## Finding a crystal with a given shear modulus among crystals of space group R3m that contain antimony

The aim was to find, among 13 crystals of space group R3m that contain antimony, a crystal with a shear modulus of 36.87 GPa within 0.90 GPa. Calculations used MACE-MPA-0 in MACE 0.3.16, one candidate after another. Earlier calculations provide the formation energy for all candidates. The table lists them.

```
candidate	formation energy (eV/atom)
SrHfNi2Sb2	-0.66
Al8Sb4AsP3	-0.31
ZnAlSbSe	-0.41
Al2Ga3SbAs4	-0.35
SrTiNi2Sb2	-0.62
AlInSbN	-0.07
Al6InSb5P2	-0.20
AlGaIn2SbAs3	-0.24
TiSbO3	-2.14
Y2Pt2SbAs	-1.14
Bi5Sb3	-0.01
AlNi2AuSb2	-0.24
GaBiSbAs	0.06
```

For crystals of space group R3m that contain antimony, earlier results show that the shear modulus is mostly lower where the formation energy is higher. The search made use of this.

AlNi2AuSb2 was calculated first. It gives 30.56 GPa.

The value is too low. The next candidate, SrHfNi2Sb2, has a lower formation energy of −0.66 eV/atom and gives 37.74 GPa.

Its value matches 36.87 GPa within the tolerance, so this crystal is the one we looked for.